Our question concerns AlInS3 (R3c): which biaxial strain in the (0001) plane yields a minimum direct gap of 1.750 eV within 0.010 eV? We proceed by running WC calculations in GPAW. Calculations are available only at -1, 0, +1 and +2 %, so the answer has to be one of these settings.

The search opens with a run at 0 %, which gives 1.689 eV.

We are below the target, but one result is not enough to fix the direction. A run at +2 % gives 1.513 eV.

Fitting a straight line to the last two runs puts the target at about -0.7 %. We take -1 %, as close as we can get, and find 1.752 eV.

We have thus reached 1.750 eV within the tolerance, and the search finishes here.

All of the calculations mentioned so far appear below, listed in the order in which they were run.

```
strain (%)  minimum direct gap (eV)
0                             1.689
2                             1.513
-1                            1.752
```